Finding a crystal with a chosen change in volume per atom among point defects in crystals that contain selenium

Among 11 point defects in crystals that contain selenium, the aim is to find one whose change in volume per atom is −1.13 %, within 0.20 %. Each candidate is calculated in turn with HSE06 using VASP. The table below lists the distance to the site's neighbours of every candidate, taken from earlier calculations.

```
candidate,crystal structure,defect,mean distance to neighbours (Å)
CdSe,wurtzite,25% Be,2.4097
Ga4SnSb2Se,I-42m,"As-doped, cell of 40 atoms",2.4893
MgZnSe2,Cm,"Ni-doped, +0.8% biaxial strain in the (10-10) plane, cell of 32 atoms",2.4632
SrCuSeF,P4/nmm,25% Na,2.3207
PbSe,rock salt,6.25% Na,3.0651
MgSe,rock salt,"In-doped, cell of 54 atoms",2.8103
AlCdAsSe,R3m,"Hg-doped, cell of 28 atoms",2.6645
ZnSe,zinc blende,"Hg-doped, cell of 54 atoms",2.6273
Bi2SeO2,I4/mmm,20% Te,3.5781
InCuSe2,I-42d,"Pd-doped, cell of 32 atoms",2.4797
InHgPSe,R3m,25% Ga,2.4472
```

In earlier results for point defects in crystals that contain selenium, distance to the site's neighbours and change in volume per atom have mostly risen together, a larger distance to the site's neighbours going with a larger change in volume per atom. This helps decide which candidate to try.

Starting with InHgPSe with 25% Ga, the change in volume per atom comes out at −2.89 %. Since the value is too low, the search turns to a larger distance to the site's neighbours, choosing Hg-doped ZnSe (2.6273 Å). It gives 0.97 %. A straight line through the last two results puts the target at a distance to the site's neighbours of about 2.5293 Å. Among the crystals left, As-doped Ga4SnSb2Se comes nearest, at 2.4893 Å, and gives −1.19 %. This is the crystal the search was looking for, found after three runs.